**Finding the pressure that gives Ge2Bi2Te3SeS (Cm) a chosen volume per atom**

Using PBEsol in VASP 6.6.1, we vary the pressure for Ge2Bi2Te3SeS (Cm) until its volume per atom comes to 27.553 Å³, within 0.200 Å³. Runs are possible only at the following settings: 0, 2, 4 and 8 GPa.

The first run, at 0 GPa, gives 28.952 Å³.

Our value is too high. It is known that pressure lowers the volume per atom. Following that, we try 4 GPa and obtain 26.470 Å³.

A linear estimate from the last two runs puts the target near 2.3 GPa. We run at 2 GPa, the closest setting available, and get 27.534 Å³.

This result is close enough to 27.553 Å³, so we stop here.